Adjusting biaxial strain in the (0001) plane to bring MoSe2 (P6_3/mmc) to a target strain normal to the plane

I search for the biaxial strain in the (0001) plane that gives MoSe2 (P6_3/mmc) a strain normal to the plane of 1.225 % (tolerance 0.100 %), calculating with LDA in GPAW. I can only run the calculations at -2.4, -1.2, +1.2 and +2.4 %.

Run 1, at -1.2 %, gives 0.616 %. The last result is too low, and a crystal that is stretched in a plane usually gets thinner across it. I therefore chose -2.4 % as the next setting. Result: 1.263 %. Close enough to 1.225 %. I stop the search after two runs. Interpolating between runs places exactly 1.225 % near -2.33 %.